My question here is simple: what biaxial strain in the (0001) plane brings the mean nearest-neighbour distance of Co3CuAg2 (P3m1) to 2.567 Å, give or take 0.001 Å? To find out, I ran EAM calculations in LAMMPS 22 Jul 2025. I could only run the calculations at -1.6, -0.8, 0, +0.8 and +1.6 %, so the answer has to come from those settings.

I started at +1.6 % and got 2.595 Å. So far the value was too high. It is well established that stretching a crystal usually moves its atoms apart, so the next setting to try was +0.8 %, and it gave 2.593 Å. The last step helped but was not enough. Going on to 0 %, I obtained 2.584 Å. By a straight line through the last two points, the target should lie around -1.51 %. At -1.6 %, the nearest setting, the result is 2.567 Å. Since this is within the tolerance, there was no need for another run.